### Finding the pressure that gives ReSnSeS3 (P3m1) the density we want

Here is how I looked for the pressure that brings the density of ReSnSeS3 (P3m1) to 6.094 g/cm³, within 0.010 g/cm³. All runs used rVV10 in VASP. Only 0, 0.5, 1 and 1.5 GPa are available as settings for these runs.

Starting at 0 GPa, the calculation gave 6.006 g/cm³. With the current value too low, and given that pressure raises the density, the sensible next step was 0.5 GPa. It produced 6.090 g/cm³. That was close enough, so the search ended after two runs.